The search is for one of 10 crystals that contain manganese with a net spin moment per atom of 1.35 μB, give or take 0.06 μB. Each candidate is calculated in turn with r2SCAN in VASP 6.6.1. The atomic positions and cell shapes come from an earlier relaxation with PBE.

The density of states near the Fermi level of every candidate is known from previous calculations. Here they are:

```
candidate,DOS within 0.2 eV of the Fermi level (states/eV per atom)
MnNi2Au (Pmm2),0.70
Mn2HgSn (Pmmm),0.61
Mn3Ni3Sn2 (Pm),0.51
MnPtSiGe (P2_1),0.42
Mn2PdPt (P4mm),0.83
MnCrTe2 (Imm2),0.52
MnFe2Co7 (P3m1),0.77
MnFeNi4Pt2 (P-4m2),0.44
Mg2MnB6 (C2/m),0.20
Mn2Fe3Ni4Pt (P4mm),0.66
```

Past results for crystals that contain manganese point the way, since a higher density of states near the Fermi level in these crystals has mostly come with a larger net spin moment per atom. The first candidate is Mn2HgSn, with a net spin moment per atom of 1.96 μB. The value lies above the target. A crystal with a lower density of states near the Fermi level should help, so MnPtSiGe (0.42 states/eV per atom) is next, giving 0.56 μB. A straight line through the last two results puts the target at a density of states near the Fermi level of about 0.53 states/eV per atom. Of the crystals left, MnCrTe2 comes closest, at 0.52 states/eV per atom, and it gives 2.07 μB. The linear estimate from the last two results is a density of states near the Fermi level of about 0.47 states/eV per atom. That makes MnFeNi4Pt2, with 0.44 states/eV per atom, the nearest remaining match, and it gives 1.34 μB. With this result, the search is over: this is the crystal we wanted, found after four runs.